Tuning the band gap of ZnCd3S4 (P-43m) by pressure

For ZnCd3S4 (P-43m), the pressure is adjusted until the band gap comes to 1.226 eV, within 0.009 eV. The band gap is calculated with LDA in Quantum ESPRESSO. Runs are available only at 0, 1.5, 3, 4.5 and 6 GPa.

Run one is at 0 GPa and gives 1.127 eV.

The starting setting was the most extreme one available. Its value fell short of the target. Settings on the far side do not exist, so the search moved the other way. With 3 GPa, the value is 1.225 eV.

The search finished after two runs. The last result is within the tolerance.